For LiCl (rock salt), which share of Cl replaced by Br gives a volume per atom of 20.1 Å³? Within 0.2 Å³ is close enough. Calculations with PBE in GPAW will tell. We can only run the calculations at 0, 25, 50, 75 and 100 %.

A first calculation at 100 % gives 20.9 Å³. The first setting was the outermost one available. Its value was too high. So the remaining choices all lie on one side. We try 50 % next and obtain 19.0 Å³. Fit a straight line to the last two points. It meets the target at about 79 %. So the next run is at 75 %, the nearest setting, and gives 20.0 Å³. The target is met, so the search finishes.

The following table gathers the runs just described. The order is that in which they were made.

| share replaced (%) | volume per atom (Å³) |
|---|---|
| 100 | 20.9 |
| 50 | 19.0 |
| 75 | 20.0 |